This section determines the biaxial strain in the (001) plane that brings the volume per atom of SiGeSn2O8 (Immm) to 11.05 Å³ within 0.03 Å³. The calculations use MACE-MPA-0 in MACE 0.3.16. The setting must come from the list 0, +1, +2 and +3 %, as these are the only values at which a run is possible.

At 0 %, the starting point, the calculation yields 10.65 Å³.

So far the value is too low. Given that stretching a crystal usually gives it more volume, the search turns to +2 %, where the calculation yields 11.03 Å³.

With this value inside the tolerance, the search stops. It takes two runs in all.